Task: find the thickness of a film with (001) faces at which BaCl2 (Pnma) has an ionisation energy of 6.55 eV, within 0.03 eV. The runs use PBEsol in GPAW. Runs are possible only at 4.7, 9.4, 14 and 18.7 Å.

First run: 9.4 Å. Result: 6.85 eV. Too high, and one run gives no direction. A second run follows at 14 Å. It gives 6.63 eV. The last step helped, but more is needed. So the next run is at 18.7 Å. It gives 6.56 eV. This is within the tolerance. The search ends.

The table below lists all runs in the order in which they were made.

```json
[
  {"thickness (Å)": 9.4, "ionisation energy (eV)": 6.85},
  {"thickness (Å)": 14, "ionisation energy (eV)": 6.63},
  {"thickness (Å)": 18.7, "ionisation energy (eV)": 6.56}
]
```